## Crystals that contain zinc: selection of a crystal with a given minimum optical phonon frequency

A crystal with a minimum optical phonon frequency of 42 cm⁻¹, within a tolerance of 1 cm⁻¹, is sought among 9 crystals that contain zinc. Calculations are performed one crystal at a time, with PBE+D3(BJ) in GPAW. Earlier calculations provide the mean nearest-neighbour distance for every candidate, as shown below.

```
candidate  structure  mean nearest-neighbour distance (Å)
ZnCdAsBr         R3m                                2.505
ZnCdAsI          R3m                                2.538
MgZnAsI         P3m1                                2.557
ZnSe          P6_222                                2.483
ZnHgAsI         P3m1                                2.617
ZnBeTeSe        P3m1                                2.328
Zn2PI            R3m                                2.403
Zn2AsI           R3m                                2.480
Zn2TeSe         P3m1                                2.497
```

The choice of candidates is guided by earlier results for crystals that contain zinc, in which a larger mean nearest-neighbour distance mostly goes with a lower minimum optical phonon frequency.

A first calculation for ZnSe gave a minimum optical phonon frequency of 46 cm⁻¹.

As the last result is too high, Zn2TeSe, with a larger mean nearest-neighbour distance (2.497 Å), was calculated next and gave 42 cm⁻¹.

This crystal reproduces 42 cm⁻¹ within the tolerance and is therefore the one that was looked for.